This example asks at which pressure the lattice parameter b of Ni2PtSi2Ge (Pmm2) equals 3.2823 Å, to within 0.0060 Å. We answer it by calculations in VASP with PBEsol. Calculations are available only at the following settings: 0, 4, 8 and 16 GPa.

Our starting point is 0 GPa, which gives 3.3319 Å.

The value so far is too high. Since pressure usually shortens the lattice parameters, the next setting should lie on the side this indicates, so we try 4 GPa. It gives 3.3019 Å.

If we draw a straight line through the last two results, it meets the target near 6.6 GPa. We run at 8 GPa, the closest setting available, and obtain 3.2716 Å.

The results for 4 GPa and 8 GPa enclose the target of 3.2823 Å. These two settings are neighbours, so there is nothing in between to try, and neither result lies within the tolerance. The closest result is the one for 8 GPa, namely 3.2716 Å. On a straight line between the two, the target corresponds to roughly 6.6 GPa.